Screening crystals of space group C2/m that contain selenium for a target value of Young's modulus

The task is to find one of 13 crystals of space group C2/m that contain selenium whose Young's modulus is 101.89 GPa, within 2.00 GPa. The Young's modulus is obtained from calculations with PBEsol in VASP 6.6.1, made for a single candidate at a time.

For each of the candidates, the formation energy has been determined in previous calculations. The values are as follows.

| candidate | formation energy (eV/atom) |
|---|---|
| Ba2Bi2Se3O2 | −1.54 |
| Pb2SeS | −0.54 |
| NaLiY2Se4 | −1.71 |
| Mg2ZnCdSe4 | −0.82 |
| LiAsSe2 | −0.55 |
| Pb4TeSeS2 | −0.49 |
| GeSn2Se4 | −0.31 |
| La4SeSO4 | −3.21 |
| Mg3ZnSe4 | −1.04 |
| Pb4Te2SeS | −0.45 |
| BiTeSe | −0.21 |
| Pb4TeSe2S | −0.48 |
| Sb4Te5Se | −0.15 |

Earlier results for crystals of space group C2/m that contain selenium show that those with a higher formation energy mostly have a lower Young's modulus. This guides the choice among the candidates. Taking Pb2SeS as the first candidate, we obtain a Young's modulus of 79.16 GPa. Since the result falls short of the target, we turn to a lower formation energy and take Mg3ZnSe4, with −1.04 eV/atom, which gives 105.34 GPa. A straight line through the last two results puts the target at a formation energy of about −0.97 eV/atom. Of the candidates left, Mg2ZnCdSe4 comes nearest, with −0.82 eV/atom, and it gives 91.65 GPa. The search ends after three runs without a crystal that meets the requirement. Both the values obtained and the guiding rule indicate that a formation energy between −1.04 eV/atom and −0.82 eV/atom would be needed, yet no untried candidate has a formation energy in that range. Of the crystals examined, Mg3ZnSe4 came nearest, with 105.34 GPa.